### Identification of a crystal of prescribed change in volume per atom among point defects in crystals that contain nitrogen

The question is which of 8 point defects in crystals that contain nitrogen has a change in volume per atom of 14.3 %, within 0.4 %. Candidates were calculated one after another with rSCAN using VASP. The distance to the site's neighbours of each candidate, as known from earlier calculations, is listed in the following table.

| candidate | crystal structure | defect | mean distance to neighbours (Å) |
|---|---|---|---|
| Hf4CN3 | R-3m | 16.7% B | 2.3239 |
| Hf4TiN5 | R-3m | 20% C | 2.2065 |
| Zr2HfCN2 | P3m1 | 25% P | 2.4500 |
| Sc2AlN3 | P2/m | 16.7% C | 2.2143 |
| Al6GaN7 | R3m | 16.7% Hg | 2.2727 |
| ScAlGaN3 | P3m1 | 16.7% S | 2.3608 |
| InN | wurtzite | 25% Si | 2.5827 |
| ZrHf2Ti2N5 | I4/mmm | 20% O | 2.2477 |

Among point defects in crystals that contain nitrogen, a larger distance to the site's neighbours has been found in earlier results to go mostly with a larger change in volume per atom, and the choice of candidates was guided accordingly.

1. First, ScAlGaN3 with 16.7% S was calculated, yielding a change in volume per atom of 11.1 %.
2. A crystal with a larger distance to the site's neighbours was needed after this low value, and Zr2HfCN2 with 25% P, at 2.4500 Å, was calculated, giving 3.6 %.
3. Against the rule of thumb, Zr2HfCN2 with 25% P led away from the target. The distance to the site's neighbours is thus not the sole factor, and further candidates were considered. A crystal with a larger distance to the site's neighbours was needed after this low value, and InN with 25% Si, at 2.5827 Å, was calculated, giving 14.3 %.

This crystal was therefore identified as the one sought, after three runs.